The biaxial strain in the (001) plane at which the mean nearest-neighbour distance of ZrTiW2C4 (C2/m) reaches 2.1612 Å, within 0.0009 Å, is sought by calculations with PET-OMAD-S in UPET. No settings other than 0, +0.8, +1.6 and +2.4 % were considered in the runs.

The first calculation, at +0.8 %, results in 2.1549 Å. The result is too low, and stretching a crystal usually moves its atoms apart. The next setting is therefore +1.6 %, for which 2.1606 Å is obtained. The target is thus met within the tolerance after two runs.